# Finding the share of As replaced by P that gives ScAs (rock salt) the wanted Young's modulus

This page tracks a search: what share of As replaced by P brings the Young's modulus of ScAs (rock salt) to 142 GPa, to within 1 GPa? The calculations use PBEsol in VASP 6.6.1. The workflow accepts only 0, 25, 50, 75 and 100 % as settings, so the answer has to come from this list.

Starting at 25 %, we obtain 147 GPa. The value is too high. With only one run we cannot tell the direction, so a second run at 75 % follows and gives 158 GPa.

From the last two runs, a linear estimate gives about 2 %. The nearest setting we can use is 0 %, and it gives 141 GPa. The result falls within the tolerance, and we stop after three runs.